**Search over biaxial strain in the (110) plane for a chosen band gap of InBN2 (P-4m2)**

Target: a band gap of 1.590 eV for InBN2 (P-4m2), within 0.008 eV. Calculations with mBJ in VASP search over biaxial strain in the (110) plane. Before these calculations, each structure was relaxed with PBEsol. Only the settings -1, -0.5, 0, +0.5 and +1 % are available for runs.

Starting at +1 % gives 1.518 eV. The first run sat at the edge of the settings and fell short. Only one side is left to try. +0.5 % comes next and yields 1.586 eV. That is close enough to 1.590 eV, within tolerance, so no further run is made.